Among 11 crystals of space group P3m1, one with a Fermi velocity of 1.980 ×10⁵ m/s within 0.100 ×10⁵ m/s is sought. LDA calculations in VASP, one candidate at a time. Known mean nearest-neighbour distances of the candidates, taken from earlier calculations, are listed below.

| candidate | mean nearest-neighbour distance (Å) |
|---|---|
| OsPbAsP | 2.42 |
| MnPbAsP | 2.38 |
| VWN2 | 1.88 |
| Cu2RhIr | 2.54 |
| VSnPbC | 2.19 |
| TaNbP2 | 2.39 |
| TaNbGe | 2.60 |
| RuPbAsP | 2.41 |
| NiIrRu2 | 2.55 |
| HfMoCO | 2.20 |
| GaBSbAs | 2.24 |

Among crystals of space group P3m1, those with a larger mean nearest-neighbour distance have mostly had a higher Fermi velocity in earlier results, which guides the search. Candidate 1 is OsPbAsP, with a Fermi velocity of 4.671 ×10⁵ m/s. Above the target, so a smaller mean nearest-neighbour distance is tried next. VSnPbC, at 2.19 Å, gives 2.336 ×10⁵ m/s. The result is too high, which points to a smaller mean nearest-neighbour distance. The next candidate is therefore VWN2, with a mean nearest-neighbour distance of 1.88 Å, and it gives 2.023 ×10⁵ m/s. This crystal is the one looked for, and the search ends here.